Calculations with PBEsol in VASP were used to determine at which share of Cd replaced by Zn the lattice parameter a of CdSe (wurtzite) comes to 4.3142 Å, within 0.0200 Å. Runs are available at 0, 25, 50, 75 and 100 % and at no other settings, which means the setting in question can only be one of these.

The first run, at 25 %, gives 4.2154 Å.

The result falls short of the target, and a second point is needed to tell which way to move. At 0 %, the value is 4.3101 Å. Since the value is within the tolerance, the search ends at this run, having used two runs in total.